Calculations with LDA in FLEUR are used to identify, among 9 crystals of the CsCl type, a crystal with a net spin moment per atom of 2.2 μB, within 0.1 μB. Candidates are taken one at a time. The structures used here had been relaxed previously with a separate method, PBE. Values of density of states near the Fermi level from earlier calculations are available for all candidates and are given below.

<table>
<tr><th>candidate</th><th>DOS within 0.2 eV of the Fermi level (states/eV per atom)</th></tr>
<tr><td>MnRu</td><td>0.7</td></tr>
<tr><td>CoAg</td><td>1.3</td></tr>
<tr><td>FeCo</td><td>0.9</td></tr>
<tr><td>TiAg</td><td>1.5</td></tr>
<tr><td>VRu</td><td>1.6</td></tr>
<tr><td>MnFe</td><td>1.3</td></tr>
<tr><td>VFe</td><td>1.5</td></tr>
<tr><td>MnAu</td><td>0.7</td></tr>
<tr><td>FeNi</td><td>1.7</td></tr>
</table>

Among crystals of the CsCl type, earlier calculations indicate that those with a higher density of states near the Fermi level generally have a smaller net spin moment per atom, and the selection was made on this basis. MnFe is calculated first and gives 1.5 μB. To raise the result, a candidate with a lower density of states near the Fermi level is selected: FeCo (0.9 states/eV per atom), giving 2.2 μB. Its value lies within the tolerance, and it is thus the crystal sought.